We want a crystal with an ionisation energy of 5.99 eV, give or take 0.07 eV, from a set of 10 films that contain aluminium. Each candidate gets its own HSE06@PBE calculation in GPAW. Relaxation of the structures was done separately, with r2SCAN. From earlier calculations, we already know the band gap of every candidate. The table lists them.

| candidate | crystal structure | film | band gap (eV) |
|---|---|---|---|
| InAlSb2(11-20) | R3m | 6.7 Å | 0.655 |
| AlInSbP(11-20) | P3m1 | 6.4 Å | 1.399 |
| MgAl2C2(10-11) | P-3m1 | 10.5 Å | 2.352 |
| AlGa2Sb2As(100) | Imm2 | 4.3 Å | 1.416 |
| AlGa5N6(10-10) | P31m | 14.3 Å | 3.347 |
| Al2CO(11-20) | P-6m2 | 5.2 Å | 2.690 |
| K2NaAlF6(110) | Fm-3m | 11.5 Å | 7.512 |
| AlAs(110) | zinc blende | 4.0 Å | 2.716 |
| Al2SbP(11-20) | P3m1 | 14.3 Å | 1.288 |
| Al2GaInSb2P2(010) | Cm | 8.3 Å | 1.483 |

We can use a trend seen before in films that contain aluminium: a larger band gap mostly comes with a higher ionisation energy. It points to the next candidate. The search opens with Al2SbP(11-20), whose ionisation energy is 5.03 eV. Since the result is too low, we turn to Al2CO(11-20), which has a larger band gap (2.690 eV). It gives 5.39 eV. That is below the target. A crystal with a larger band gap should help, so AlGa5N6(10-10) (3.347 eV) is next, giving 6.75 eV. The linear estimate is a band gap of about 2.980 eV. AlAs(110), whose band gap is 2.716 eV, comes nearest and gives 6.11 eV. After four runs, nothing fits. Judging from the results and the search rule, the band gap we need should lie between 2.690 eV and 2.716 eV, and no candidate left to try has a value there. Nearest was AlAs(110), with 6.11 eV.